**Finding the biaxial strain in the (0001) plane that gives SiGe (R-3m) a chosen in-plane stress**

The question is this. At what biaxial strain in the (0001) plane does the in-plane stress of SiGe (R-3m) reach 1.51 GPa, within 0.40 GPa? We answer it with PBE calculations in VASP 6.6.1. Only a fixed set of settings is allowed: -2, -1, +1 and +2 %.

A first calculation at -2 % gives -3.97 GPa. The current value is too low. It is known that more stretching needs more tensile stress. This points towards +1 %, which gives 1.76 GPa. This is within the tolerance, so the search ends. For a more precise answer, interpolate between the runs. Exactly 1.51 GPa corresponds to about +0.87 %.